At which pressure does the density of CsLaCl4 (R-3m) come to 4.00 g/cm³, within 0.03 g/cm³? This is found out here by a series of calculations with rSCAN, carried out in GPAW 26.7.0. Runs are restricted to a fixed set of settings, namely 0, 1.5, 3, 4.5 and 6 GPa.

At 0 GPa, the first run gives 3.40 g/cm³. A value that is too low has been obtained. As pressure raises the density, the next run is made at 1.5 GPa. This run yields 3.59 g/cm³. A straight line through the last two runs reaches the target at about 4.7 GPa. The nearest setting available is 4.5 GPa, where 3.88 g/cm³ is obtained. From the last two runs, a straight line gives about 5.7 GPa for the target. The closest available setting, 6 GPa, is chosen, and 4.00 g/cm³ is found. The target is therefore met within the tolerance, and the search ends here after four runs.